We seek the share of Cd replaced by Zn at which CdSnO2 (Cm) has a band gap of 1.160 eV, to within 0.020 eV. The answer comes from PBEsol calculations run in VASP 6.6.1. The accessible settings are limited to 0, 33.3, 66.7 and 100 %.

Starting at 33.3 %, the calculation returns 1.007 eV. The result lies below the target. A single run gives no direction, so the next run is at 0 %. This yields 0.874 eV.

Fitting a straight line through the last two runs suggests about 72 %. At 66.7 %, the nearest available setting, the value is 1.149 eV. With this value the target is reached within the tolerance. The search is complete.